Finding the pressure at which the volume per atom of PbF2 (fluorite) is 16.64 Å³, within 0.10 Å³, took several PBE calculations in SIESTA, which I describe below. The settings open to us are 0, 5, 10, 15 and 20 GPa, and no other values can be run.

At 0 GPa, the first calculation came out at 17.65 Å³. Since the value was too high and pressure lowers the volume per atom, the sensible next step was 5 GPa. It gave 16.66 Å³. Since this lies within the tolerance, the search was complete after two runs.